## Searching films with (100) faces for a target ionisation energy

We search among 12 films with (100) faces for one with an ionisation energy of 4.24 eV within 0.10 eV, computing one candidate at a time with PBEsol in VASP.

For each candidate, the band gap is known from earlier calculations. The table lists these values.

| candidate | crystal structure | film | band gap (eV) |
|---|---|---|---|
| Sr2HfSnO6(100) | I4/m | 8.5 Å | 2.503 |
| LiAlBr4(100) | Cmmm | 8.4 Å | 1.477 |
| MnSeO3(100) | Pnma | 6.0 Å | 0.801 |
| Cd2HgF6(100) | Immm | 7.7 Å | 2.061 |
| SiO2(100) | rutile | 10.5 Å | 4.669 |
| ZrSe2(100) | Pca2_1 | 13.3 Å | 0.787 |
| Hf3S2O4(100) | – | 8 Å, S at the surface | 1.529 |
| CuBiS2(100) | Pnma | 6.2 Å | 0.722 |
| NaMgAs(100) | P4/nmm | 10.9 Å | 0.770 |
| Ba2ZrO4(100) | I4/mmm | 8.3 Å | 2.857 |
| GeSn(100) | Pmma | 4.3 Å, H-capped | 1.396 |
| Sc5AlN6(100) | C2/m | 6.6 Å | 0.335 |

For films with (100) faces, earlier results link a larger band gap with a higher ionisation energy in most cases. The next choice relies on this.

We start with Sr2HfSnO6(100). The calculation gives 6.03 eV. To lower the result, we pick GeSn(100), whose band gap is smaller at 1.396 eV. The calculation gives 4.85 eV. Drawing a straight line through the last two results, we expect the target at a band gap of about 0.824 eV. The nearest candidate left is MnSeO3(100) (0.801 eV), which yields 5.17 eV. With MnSeO3(100) we move away from the target despite its band gap. We keep searching. To lower the result, we pick Sc5AlN6(100), whose band gap is smaller at 0.335 eV. The calculation gives 3.28 eV. The last two results define a line that meets the target at a band gap of roughly 0.572 eV. We choose CuBiS2(100), with 0.722 eV, and get 4.23 eV. The result lies within the tolerance. We take this crystal as the answer and end the search.